Which of 10 crystals that contain germanium has an effective hole mass of 0.25 mₑ, within 0.05 mₑ? To answer this, the effective hole mass was calculated for one candidate at a time with SCAN in VASP 6.6.1. For reference, the table below lists the band gap of all candidates, taken from earlier calculations.

| candidate | structure | band gap (eV) |
|---|---|---|
| CsGeCl3 | cubic perovskite | 0.96 |
| MgCdGe2As4 | I-4 | 0.58 |
| TiGeSn2Se4S4 | C2 | 1.29 |
| ZrGeO4 | I-4m2 | 3.49 |
| SiGeSn2O8 | Immm | 2.19 |
| Hf4NiPt3Ge4 | R3m | 1.01 |
| Ge3SnTe4 | Cm | 0.37 |
| Zr4NiPt3Ge4 | R3m | 1.08 |
| CsGeI3 | cubic perovskite | 0.48 |
| SiGe | wurtzite | 0.66 |

For crystals that contain germanium, earlier results indicate that the effective hole mass is mostly larger where the band gap is larger. This relation was used to choose candidates.

For TiGeSn2Se4S4, the first candidate, the result is 0.80 mₑ. The value lies above the target. The search therefore moves to CsGeCl3, whose band gap of 0.96 eV is smaller, and obtains 0.09 mₑ. From a straight line through the two most recent results, the target corresponds to a band gap of roughly 1.03 eV. The nearest remaining candidate, Hf4NiPt3Ge4 (1.01 eV), gives 0.42 mₑ. At the end of the search, no candidate matched. The results so far, combined with the rule that guided the selection, narrow the expected band gap to values between 0.96 eV and 1.01 eV. No candidate left untried falls within these bounds. The closest result, 0.09 mₑ, was obtained for CsGeCl3 over three runs in total.